## Tuning the shortest interatomic distance of PbTe (rock salt) by changing the biaxial strain in the plane normal to [111]

The task: find the biaxial strain in the plane normal to [111] at which PbTe (rock salt) has a shortest interatomic distance of 3.238 Å, give or take 0.001 Å. Calculations with PBEsol, run in the unnamed plane-wave code, will answer it. You cannot pick any value you like here. Runs are possible at 0, +0.42, +0.83, +1.25 and +1.67 %, and at no other settings.

The first calculation, at +1.25 %, gives 3.234 Å.

So far the value is too low. Since stretching a crystal usually moves its atoms apart, the next setting should lie on the side this points to, so we try +1.67 %. It gives 3.238 Å. That is within the tolerance of the target, so the search is finished.